The aim is to find the biaxial strain in the (001) plane that gives Al2AsP (Pmn2_1) a density of 3.131 g/cm³, to within 0.005 g/cm³. Runs with GFN1-xTB in tblite settle the question. Runs are available only at the following settings: -0.8, 0, +0.8 and +1.6 %.

A first run at 0 % yields 3.097 g/cm³. The value so far is too low. Since stretching a crystal usually lowers its density, the next setting to try is −0.8 %, and it gives 3.134 g/cm³. This result is close enough to the target of 3.131 g/cm³, and the search stops after two runs.